### Targeting a prescribed heat capacity at 300 K of NaBr (rock salt) via the pressure

For NaBr (rock salt), the pressure required for a heat capacity at 300 K of 24.1 J/(K·mol of atoms) within 0.1 J/(K·mol of atoms) is located by successive PET-OMAD-S runs in UPET 0.3.1. Calculations are available only at the following settings: 0, 2, 4 and 6 GPa.

The search starts at 0 GPa, giving 25.8 J/(K·mol of atoms).

An extreme setting was tried first. Its result was too high, which leaves only the settings on one side of it. Of these, 2 GPa is run next and gives 25.2 J/(K·mol of atoms).

The linear estimate is 5.7 GPa. The nearest setting, 6 GPa, is calculated next and gives 24.2 J/(K·mol of atoms).

With this result inside the tolerance, the search concludes after three runs.